### Finding the share of Te replaced by Se that gives BiSbTe3 (single layer) a chosen formation energy

The target is a formation energy of −0.2544 eV/atom for BiSbTe3 (single layer), within 0.0080 eV/atom, and the variable to adjust is the share of Te replaced by Se. Each run was a calculation with PBE in GPAW. It should be said that runs could only be carried out at 0, 16.7, 66.7, 83.3 and 100 %, and no intermediate settings were considered.

Starting at 100 % gives a value of −0.3216 eV/atom. The first run used the setting at one end of the available range, and the value it gave was too low. This meant that only the settings on one side of it were left to try, so the next run used 83.3 %, which gave −0.2772 eV/atom. The value moved towards the target without reaching it, so 66.7 % was tried next and gives −0.2498 eV/atom. This is close enough to −0.2544 eV/atom to meet the tolerance, and so the search ended.